Sought is the share of Se replaced by S at which ZrSe2 (CdI2 type) has a band gap of 1.52 eV, within 0.07 eV. Calculations with evGW0@r2SCAN in VASP are used. Structures relaxed beforehand with HSE06+D3 were used. Only 0, 25, 50, 75 and 100 % are supported as settings for new runs.

At 50 %, a value of 1.33 eV is obtained.

The value is too low. To find which way to go, a run at 75 % is made, giving 1.67 eV. The target of 1.52 eV is bracketed by the adjacent settings 50 % and 75 %, neither of which is close enough. The best available result is therefore 1.67 eV, from 75 %. A straight line between the two results reaches 1.52 eV at approximately 64 %.